This part records a search among 13 crystals of space group P-3m1 for a refractive index of 2.196, within 0.040. Each candidate was calculated on its own with r2SCAN in the unnamed code.

Earlier calculations give the band gap for all candidates. I list them below.

```
candidate     band gap (eV)
CaMg2S3                3.28
CaMg2N2                2.78
K3I2Cl                 4.46
YGa2N3                 1.58
MgBe2P2                1.07
Ba2SrCaNb2O9           3.44
Y2O3                   4.69
SrCa3Nb2O9             3.49
Ac2PH2Br               1.96
Ba3SrNb2O9             3.46
Ac2AsH2Br              1.86
Ba3Nb2ZnO9             3.36
Ba3CaNb2O9             3.32
```

For crystals of space group P-3m1, the earlier data suggest a pattern: the band gap and the refractive index mostly move in opposite directions. So when I needed a lower refractive index, I looked at candidates with a larger band gap.

I calculated CaMg2N2 first. The result was 2.270.

That is too high, so I moved to a crystal with a larger band gap: CaMg2S3, at 3.28 eV. It gave 2.205.

With this result within the tolerance, the search is over after two runs, and this is the crystal I was after.